## Finding the strain along [001] under uniaxial stress at which InAlSb2 (P-4m2) reaches a given volume per atom

In this exercise we look for the strain along [001] under uniaxial stress at which InAlSb2 (P-4m2) has a volume per atom of 33.533 Å³, within 0.010 Å³. The calculations are done with PBE in CP2K 2026.2. The setting cannot be varied freely here, because results can be obtained at 0, +0.8, +1.6 and +2.4 % and at no other values.

Our first run is made at 0 %, and it gives 33.440 Å³. At this stage the value is too low. It is known that stretching a crystal usually gives it more volume, and so the setting +0.8 % should bring the value closer to the target. The run gives 33.539 Å³. That is close enough to 33.533 Å³ to meet the tolerance, and the search is therefore finished.